I searched 13 crystals that contain titanium for a mean nearest-neighbour distance of 2.7397 Å, allowing 0.0300 Å. The calculations were made with PET-MAD-S 1.6 in UPET, one candidate after another. For all candidates the mean atomic mass was already available, as follows:

| candidate | structure | mean atomic mass (u) |
|---|---|---|
| TiZnSeC | Pmm2 | 51.06 |
| HfTi7O16 | P1 | 32.06 |
| Ti2P4Te | P-6m2 | 49.60 |
| TiTaSi2 | Pmm2 | 71.25 |
| TiPd | Pmma | 77.14 |
| HfTi2CN2 | I4/mmm | 52.37 |
| TiAl2Mo | P3m1 | 49.45 |
| Zr2TiNbN4 | C2/m | 47.41 |
| Ti2PtIrSi4 | Pm | 74.42 |
| HfTiSi2Ge2 | C2 | 71.30 |
| BaTiS3 | cubic perovskite | 56.28 |
| Na2TiWO6 | P4/mmm | 37.37 |
| Y4Ti3SnO14 | R-3m | 38.27 |

In earlier results for crystals that contain titanium, the mean atomic masses and mean nearest-neighbour distances mostly rise together, a higher mean atomic mass going with a larger mean nearest-neighbour distance. I used this when choosing among the candidates. Starting with Na2TiWO6, I obtained a mean nearest-neighbour distance of 2.0221 Å. The result being too low, the next candidate was Ti2PtIrSi4, which has a higher mean atomic mass (74.42 u). It gave 2.4050 Å. As the value was too low, I moved to TiPd, whose mean atomic mass of 77.14 u is higher. It gave 2.7292 Å. This crystal is therefore the one sought, found after three runs.